To locate the biaxial strain in the (0001) plane giving an in-plane stress of 7.627 GPa (within 2.000 GPa) for ZrNb3C4 (R-3m), a series of PBE calculations was run in VASP. The grid of settings comprised -3, -1.5, +1.5 and +3 % only.

The search began at -1.5 %, where the value was -8.864 GPa.

The result was too low. It is known that more stretching needs more tensile stress. The search therefore moved to +1.5 %, and this run gave 8.023 GPa.

This lay close enough to the target of 7.627 GPa, and the search stopped after two runs.